Target: a band gap of 2.1 eV for Si3Ge (P3m1), within 0.1 eV. The thickness of a hydrogen-capped film with (11-20) faces is varied. Runs use PBEsol in VASP. The crystal structures come from an earlier relaxation with LDA. Runs are available only at 3.8, 5.8, 7.7 and 9.6 Å.

Starting at 7.7 Å gives 1.6 eV. That is too low. One run does not show which way to go. A second run is made at 3.8 Å. It gives 2.9 eV.

The results at 3.8 Å and 7.7 Å bracket the target. The next run is at 5.8 Å, which lies between. Result: 2.1 eV. That is close enough to 2.1 eV. Search done after three runs.

For reference, the table repeats all runs in the order they were carried out.

| thickness (Å) | band gap (eV) |
|---|---|
| 7.7 | 1.6 |
| 3.8 | 2.9 |
| 5.8 | 2.1 |